For Y2HfTiO7 (Cm) I look for the biaxial strain in the (010) plane that brings the density to 5.098 g/cm³, give or take 0.005 g/cm³, using SevenNet-l3i5+D3(BJ) in SevenNet. The settings available to me are -3, -2, -1 and 0 %, and no others.

The first setting I try is -1 %. Result: 5.031 g/cm³.

Stretching a crystal usually lowers its density. With the current value too low, that points me to -3 %, and the run there gives 5.096 g/cm³.

The result matches the target of 5.098 g/cm³ closely enough, so I end the search.